## The lattice parameter c of Al2NiCu (Cm) as a function of share of Cu replaced by Fe

This section follows a search for the share of Cu replaced by Fe at which the lattice parameter c of Al2NiCu (Cm) equals 4.160 Å within 0.001 Å, using PET-OMat-S in UPET. The calculations can only be run at the following settings: 0, 11.11, 16.67 and 25 %.

We start at 16.67 % and obtain 4.153 Å. The result is too low, but from one point we cannot yet see the direction. A second run at 11.11 % gives 4.160 Å. This is within the tolerance of the target, so the search ends here.